Finding the biaxial strain in the (10-10) plane that gives ZnS (P6_3mc) a target minimum optical phonon frequency

This search asks at which biaxial strain in the (10-10) plane the minimum optical phonon frequency of ZnS (P6_3mc) reaches 42.2 cm⁻¹, within 0.6 cm⁻¹. Stillinger-Weber calculations in LAMMPS 22 Jul 2025 answer it. For this question, the data set offers runs at -3.6, -2.4, -1.2 and 0 % and nowhere else.

We start at -1.2 % and obtain 32.5 cm⁻¹.

Too low, but one run leaves the direction unknown. We therefore run at 0 %, which yields 29.6 cm⁻¹.

Since the result moves away from the target, the next run goes to -2.4 %, on the other side. It gives 37.0 cm⁻¹.

From a linear estimate through the last two points, the target lies near -4.1 %. We take -3.6 %, the nearest setting, and get 42.5 cm⁻¹.

The target, 42.2 cm⁻¹, is reached within the tolerance, and the search stops.

All runs mentioned above appear in the table below, from first to last.

```
strain (%)  min. optical phonon at Γ (cm⁻¹)
-1.2                                   32.5
0                                      29.6
-2.4                                   37.0
-3.6                                   42.5
```